Using mTASK in VASP, I searched for the share of Mo replaced by Ta at which MoSe2 (P6_3/mmc) has a density of states near the Fermi level of 0.28 states/eV per atom, within 0.02 states/eV per atom. All calculations start from structures that I relaxed earlier with rev-vdW-DF2. I can only run the calculation at the following settings: 25, 50, 75 and 100 %.

A first calculation at 100 % gives 0.59 states/eV per atom. At the extreme setting used first, the result was too high. I therefore turned to the remaining side and ran 75 %, which gives 0.51 states/eV per atom. Taking the last two runs and joining them by a straight line gives about 3 % for the target. Running 25 %, the closest available, gives 0.28 states/eV per atom. The result meets the target of 0.28 states/eV per atom within the tolerance, so the search ends after three runs.